The question addressed is which strain along [001] under uniaxial stress brings the volume per atom of W3MoTe2Se6 (Pmm2) to 21.030 Å³, within 0.030 Å³. Answers are obtained from PBE+D3(BJ) calculations carried out in GPAW. Within this study, a crystal can be evaluated at -2, -1, 0, +1 and +2 % only.

The search begins at -2 %, where the result is 20.628 Å³. The result up to this point is too low. Given that stretching a crystal usually gives it more volume, the setting -1 % is examined next. It gives 20.761 Å³.

Drawing a straight line through the two most recent points, one expects the target at roughly +1.0 %. The run at +1 %, the nearest available setting, gives 21.028 Å³. This is within the tolerance around the target, and no further runs are needed. The search required three runs in total.